Which strain along [1-100] under uniaxial stress gives BN (P6_3/mmc) a uniaxial stress of -5.777 GPa, to a tolerance of 1.000 GPa? Runs with rVV10 in the unnamed plane-wave code settle the question. The settings open to calculation are restricted to -1.5, -0.75, +0.75 and +1.5 %.

Starting at +0.75 %, one obtains 6.051 GPa. It is known that more stretching needs more tensile stress. With the current value too high, the appropriate next setting is therefore -0.75 %, giving -6.216 GPa. That result lies within the tolerance, and the search is complete.